Controlling the band gap of GaInN2 (Pmn2_1) through the strain along [010] under uniaxial stress

The question is at which strain along [010] under uniaxial stress the band gap of GaInN2 (Pmn2_1) reaches 0.55 eV, within 0.01 eV. Calculations with RPBE in SIESTA provide the answer. Before the calculations, the structures were relaxed with PBE. Only the settings -2, -1, 0, +1 and +2 % can be examined, as the runs are restricted to these values.

Starting at 0 %, the calculation gives 0.47 eV. The value is too low, but the direction of the required change is not yet known. A calculation at +1 % gives 0.43 eV. From the last two runs, a linear estimate puts the target at roughly -2.0 %. The closest setting that can be used is -2 %, where the value is 0.55 eV. This is close enough to the target of 0.55 eV, and the search ended after three runs.